Screening crystals of 5 elements for a chosen value of formation energy

This entry records a search among 11 crystals of 5 elements for a formation energy of -1.853 eV/atom, within 0.100 eV/atom. I run PBE in GPAW 26.7.0 for one candidate at a time. For reference, here is the volume per atom of every candidate from earlier calculations.

```
candidate	structure	volume per atom (Å³)
CdSiGeSnO7	P1	12.93
CsKBa4As2Br4	Imm2	41.02
SrYTaZnO6	F-43m	12.81
Al3Ga3BiSb3As2	Cm	28.17
Cd5HgTe2SeS3	Pm	29.72
SrCaTiSnO6	I-4	12.56
BaNbCrPbO6	F-43m	13.01
Sc2Ta2Al3GaSi4	C2	16.61
In2CuAu3SnBi2	P3m1	25.26
ZrHfNbGeO8	P222	10.83
Sn2Pb2TeSe2S	P4/mmm	29.50
```

Among crystals of 5 elements, a larger volume per atom has mostly gone with a higher formation energy in earlier results, so I let that guide which candidate to try.

The first run, on ZrHfNbGeO8, gives -2.721 eV/atom.

That is too low, so I take a crystal with a larger volume per atom: Sc2Ta2Al3GaSi4, with 16.61 Å³. It gives -0.283 eV/atom.

Drawing a straight line through the two most recent results, the target corresponds to a volume per atom of roughly 12.89 Å³. Of the candidates left, CdSiGeSnO7 (12.93 Å³) is nearest, and its result is -1.811 eV/atom.

So this is the one, found after three runs.